**Crystals that contain gallium screened by effective hole mass**

Our candidates are 14 crystals that contain gallium. The goal is an effective hole mass of 0.604 mₑ, within 0.030 mₑ. Each calculation uses LDA in GPAW and covers one crystal. The crystal structures were relaxed beforehand with a different method, PBEsol.

Earlier calculations give the minimum direct gap of each candidate. Here they are.

```
candidate   structure  minimum direct gap (eV)
GaAlN2         Pmc2_1                     3.13
AlGa2AsP2       I-4m2                     1.31
Sc2AlGaSe6         R3                     1.19
SrLaGaO4         I4mm                     3.47
Ga2AsP           Cmm2                     1.00
YAl3Ga2N6        P3m1                     2.36
Al3GaAs2P2         Pm                     1.20
Ga5As3P2         Imm2                     0.84
Ga3InP4            Cm                     1.07
Al2Ga3InP6      P-4m2                     1.32
AlGaInP3         Imm2                     1.36
GaAlSb2         P-4m2                     0.41
Ga2HgSe2         C2/m                     0.91
AlGa2BN4           Pm                     3.05
```

Among crystals that contain gallium, a larger minimum direct gap mostly goes with a larger effective hole mass, according to earlier results. That helps us pick the next candidate.

1. We start with Ga2HgSe2. The result is 0.211 mₑ.
2. Too low. The next candidate should have a larger minimum direct gap. We choose AlGaInP3, whose minimum direct gap is 1.36 eV, and get 0.223 mₑ.
3. This is too low, so we go to a crystal with a larger minimum direct gap. That is AlGa2BN4, with 3.05 eV. Its result is 0.622 mₑ.

This is the crystal we were looking for.